We search 12 crystals of space group R3 for a band gap of 5.0 eV, within 0.2 eV, and calculate the band gap for one candidate at a time with PBE in GPAW. The crystal structures come from an earlier relaxation with r2SCAN. We already know the mean atomic mass of all candidates, as the following table shows.

```
candidate,mean atomic mass (u)
Al2Hg3S6,77.10
Y3AlO6,38.97
Ta3Nb3AlPt,130.45
MgZrCdGeO6,39.66
ScAl2InO6,30.97
LaLu2AlO6,61.18
AlIn3O6,46.74
TiW,115.85
Mg2SiGeO6,24.53
LaLuYAlO6,52.58
MgCdSiGeO6,33.34
Al2Cu3S6,39.72
```

To choose the next candidate, I rely on earlier results for crystals of space group R3: those with a higher mean atomic mass mostly have a smaller band gap. We start with AlIn3O6, whose band gap comes out at 1.8 eV. To raise the result, we look for a crystal with a lower mean atomic mass. Mg2SiGeO6, at 24.53 u, gives 4.9 eV. The result falls within the tolerance, so this is the crystal the search is after.